Calculations with TPSS in VASP were used to find the strain along [010] under uniaxial stress that brings the band gap of TiO2 (C2/m) to 2.99 eV within 0.01 eV. All crystal structures were relaxed beforehand with r2SCAN. The computed settings are restricted to -3, -2, -1 and 0 %.

The search starts at 0 %, with a result of 2.86 eV. An end setting was used first and its value is too low. Only one side is left to search, and −2 % comes next, with 2.95 eV. A linear estimate based on the last two runs gives about −2.9 %. Of the available settings, −3 % is closest. It yields 2.98 eV. This is within the tolerance, and the search ends after three runs.